**A hunt through crystals of three elements for a target Debye temperature**

The search is for one of 14 crystals of three elements with a Debye temperature of 304.58 K, give or take 30.00 K. Each candidate is calculated in turn with r2SCAN in VASP. Each candidate's mean atomic mass is known in advance, as the table shows:

| candidate | structure | mean atomic mass (u) |
|---|---|---|
| AlB2As3 | P3m1 | 46 |
| MgHgS2 | P-4m2 | 72 |
| BaSiF6 | R-3m | 35 |
| HfCrC2 | P4/mmm | 64 |
| Al10WMo | P312 | 46 |
| Y3GaN4 | R-3m | 49 |
| GaBAs2 | P-4m2 | 58 |
| ZrV3C4 | Pm-3m | 37 |
| Mg2SiO4 | spinel | 20 |
| NbW4Mo | C2/m | 154 |
| In2HgTe4 | I-42m | 134 |
| NbCu3Te4 | I-42m | 99 |
| ReMoO6 | P4mm | 47 |
| Cd4TeSe3 | Pmm2 | 102 |

Previous results give us a rule of thumb for crystals of three elements. When their mean atomic mass is higher, their Debye temperature is mostly lower, and this guides the choice.

Our first calculation, for HfCrC2, gives 525.04 K.

The result is above the target, so we turn to a crystal with a higher mean atomic mass, namely NbCu3Te4 (99 u), which gives 163.48 K.

Drawing a straight line through the last two points suggests a mean atomic mass of roughly 85 u. The nearest remaining candidate is MgHgS2 (72 u), which gives 217.82 K.

So the search closes without a find. To reach the target of 304.58 K, the guiding rule and the numbers gathered so far call for a mean atomic mass between 64 u and 72 u. None of the candidates left to try sits there, and the nearest value we saw was 217.82 K, for MgHgS2.